Calculations with SCAN in VASP were used to find the biaxial strain in the (0001) plane that brings the volume per atom of GaN (wurtzite) to 11.080 Å³ within 0.030 Å³. Within this data set, the setting takes the values -3, -2, -1 and 0 % only.

The first run, at 0 %, gives 11.398 Å³. The value obtained so far is too high, and stretching a crystal usually gives it more volume. The search therefore moved to −2 %, where the result is 11.068 Å³. With this result inside the tolerance, the search is complete. It required two runs. Exactly 11.080 Å³ is expected at about −1.93 %, as interpolated between the runs.